### Crystals of space group C2: screening for a target band gap

The task is to find which of 8 crystals of space group C2 has a band gap of 1.356 eV, within 0.050 eV. The band gap is calculated for one candidate at a time with LDA in VASP 6.6.1.

The candidates and their mean nearest-neighbour distance, as obtained in earlier calculations, are as follows.

| candidate | mean nearest-neighbour distance (Å) |
|---|---|
| GeSnTe2S2 | 2.389 |
| CO2 | 1.376 |
| W2MoSiGe5 | 2.595 |
| Al5GaSb4As2 | 2.558 |
| In4SeS5 | 2.544 |
| W2MoSi3Ge3 | 2.585 |
| TeSe | 2.673 |
| Si5SnC6 | 1.897 |

Earlier results for crystals of space group C2 show that those with a larger mean nearest-neighbour distance mostly have a smaller band gap. This trend guides the choice of candidates here. For W2MoSi3Ge3, the first candidate, the calculation gave 0.000 eV. Too low. Following the rule of thumb, GeSnTe2S2 was chosen next for its smaller mean nearest-neighbour distance of 2.389 Å, and it gave 0.206 eV. The value lies below the target. The next calculation was for Si5SnC6, which has a smaller mean nearest-neighbour distance (1.897 Å), and the result was 1.356 eV. The result matches the target of 1.356 eV, so this is the crystal that was looked for. The search took three runs.